The goal is a maximum zone-centre phonon frequency without LO shift of 253.4 cm⁻¹, within 1.0 cm⁻¹, for CaMg2Bi2 (P-3m1), and the setting we vary is the pressure. All runs use PET-OMAD-S in UPET. Runs are only possible at the following settings: 0, 1, 2 and 4 GPa.

Starting from 0 GPa, the result is 231.1 cm⁻¹. Since the extreme setting we began with gave a value that was too low, the search could only proceed in one direction. Running 2 GPa next gave 243.0 cm⁻¹. A linear estimate based on the last two runs suggests about 3.7 GPa, so the next run is at 4 GPa, which comes out at 252.8 cm⁻¹. This lies within the tolerance of the target, so the search ends here, after three runs.